We determine the pressure at which the volume per atom of LiHf2SbO6 (I-42m) reaches 12.324 Å³ within 0.030 Å³, using PBEsol calculations in VASP. Calculations are available only at the following settings: 0, 2, 4 and 8 GPa.

At 8 GPa, the initial calculation yields 12.055 Å³.

The result so far is too low. Given that pressure lowers the volume per atom, 2 GPa is chosen next and yields 12.457 Å³.

Taking the last two results as linear gives about 4.0 GPa for the target. The nearest available setting is 4 GPa, with 12.316 Å³.

This meets the target of 12.324 Å³ within tolerance, and the search stops.